# Searching crystals that contain zirconium for a target Young's modulus

Which of 14 crystals that contain zirconium has a Young's modulus of 66 GPa, within 10 GPa? Each candidate is calculated in turn. The calculations use r2SCAN in the unnamed plane-wave code. The volume per atom of every candidate is known from earlier calculations. It is listed below.

| candidate | structure | volume per atom (Å³) |
|---|---|---|
| ZrPtRuSi2 | I-4m2 | 15.6 |
| ZrTiGe | Cmcm | 18.4 |
| Zr3Te2Se | Cmcm | 22.9 |
| ZrC | zinc blende | 16.5 |
| ZrRu | CsCl type | 17.3 |
| ZrGe2SnO8 | P-1 | 10.0 |
| Zr2HfC | P6_3/mmc | 18.5 |
| BaLaZr2O6 | Fm-3m | 14.6 |
| Zr2TaNbN4 | P-6m2 | 11.3 |
| ZrSiN2O | P2_1 | 15.7 |
| BaZrSe3 | Pnma | 27.9 |
| Zr2TaC2N | P-3m1 | 12.0 |
| ZrWC | P3m1 | 14.4 |
| ZrSe | NiAs type | 20.0 |

The candidates are crystals that contain zirconium. For such crystals that contain zirconium, earlier results link a larger volume per atom with a lower Young's modulus in most cases. The choice relies on this link.

ZrSiN2O is calculated first. Its Young's modulus is 104 GPa. That is too high. The next candidate has a larger volume per atom. It is ZrRu, with a volume per atom of 17.3 Å³. It gives 230 GPa. For ZrRu, the value went the wrong way. The rule of thumb failed here. The volume per atom alone does not decide. The search continues. To lower the result, a candidate with a larger volume per atom is selected, namely Zr3Te2Se (22.9 Å³). It yields 150 GPa. This lies above the target. The search moves to a larger volume per atom. The candidate is BaZrSe3 (27.9 Å³), and it gives 66 GPa. BaZrSe3 reaches the target of 66 GPa with 66 GPa. That took four runs.